Finding a crystal with a set band gap among crystals that contain gallium

Which of 15 crystals that contain gallium had a band gap of 3.576 eV, within 0.100 eV? We calculated one candidate after another with r2SCAN+D3(BJ)-ATM in the unnamed code. All structures had first been relaxed with r2SCAN. The mean atomic mass was already known for each candidate and is listed below.

```
candidate    structure  mean atomic mass (u)
GaB5Sb3As3          Cm                 59.48
AgGaS2            R-3m                 60.43
GaIn4Sb3As2         Cm                104.41
GaB5As6             Cm                 47.78
Al2Ga2As3P       P-4m2                 56.14
Ga2O3             R-3c                 37.49
ScGaSiGeO7          P1                 29.76
Ga3Sb2As          Imm2                 87.94
Ga2SiGeO7           Cm                 32.01
Al3Ga4Sb7          R3m                 86.58
Ga2TeSe2        I4_1md                 85.00
Ga4B3Sb7           R3m                 83.12
GaInS3             R3c                 56.14
Ga3Pd7            C2/m                 95.41
Al2Ga3InP6          C2                 46.98
```

We relied on a trend seen earlier for crystals that contain gallium, where those with a higher mean atomic mass mostly had a smaller band gap.

We started with GaInS3, which gave 0.827 eV. To bring the value up, we picked ScGaSiGeO7, with a lower mean atomic mass of 29.76 u, and obtained 4.647 eV. From a straight line through the two latest results, the target lay near a mean atomic mass of 37.16 u. We took Ga2O3, at 37.49 u, and obtained 3.551 eV. With this result the crystal was identified, and the search was complete.